The task is to find which of 12 crystals that contain zirconium has a density of states near the Fermi level of 1.02 states/eV per atom, within 0.02 states/eV per atom. We calculate the density of states near the Fermi level one candidate at a time with PW91 in VASP 6.6.1. For each candidate, the mean nearest-neighbour distance is known from earlier calculations and appears in the following table.

| candidate | structure | mean nearest-neighbour distance (Å) |
|---|---|---|
| ZrPt | CsCl type | 2.909 |
| ZrSiS4 | Cmmm | 2.373 |
| ZrRuSi2 | Pmc2_1 | 2.514 |
| ZrTi3N4 | Pm-3m | 2.180 |
| ZrWMo | Imma | 2.848 |
| ZrIr3 | P6_3/mmc | 2.779 |
| ZrPtSi2 | Pmc2_1 | 2.571 |
| ZrHfN2 | P-6m2 | 2.280 |
| ZrAlCu2 | Heusler | 2.708 |
| Zr3Ti2N5 | I4/mmm | 2.198 |
| ZrW2Mo | P2/m | 2.761 |
| ZrN | zinc blende | 2.153 |

Within crystals that contain zirconium, a larger mean nearest-neighbour distance mostly means a higher density of states near the Fermi level, as earlier results show. This trend steers the selection. The first candidate is Zr3Ti2N5, with a density of states near the Fermi level of 0.42 states/eV per atom. To raise the value, we pick a crystal with a larger mean nearest-neighbour distance, ZrWMo at 2.848 Å. It gives 0.52 states/eV per atom. Too low. The next choice is ZrPt, with a larger mean nearest-neighbour distance of 2.909 Å, and it returns 1.03 states/eV per atom. That value meets the target, which identifies this crystal and ends the search.